The aim here is to find the strain along [001] under uniaxial stress at which PbTe (rock salt) has a density of 8.28 g/cm³, give or take 0.02 g/cm³. Each run uses PBEsol in GPAW 26.7.0. Runs can be done only at -2.4, -1.2, 0, +1.2 and +2.4 %, and at no other settings.

Run one is at 0 % and comes out at 8.37 g/cm³. +2.4 % comes next, because the value is too high and stretching a crystal usually lowers its density. This run gives 8.19 g/cm³.

Using a straight line through the two latest runs, the estimate is about +1.2 %. The nearest setting available is +1.2 %. Result: 8.27 g/cm³. This is close enough to 8.28 g/cm³, and the search ends.

Here are all the runs from above, in the order they were carried out.

```
strain (%)	density (g/cm³)
0	8.37
2.4	8.19
1.2	8.27
```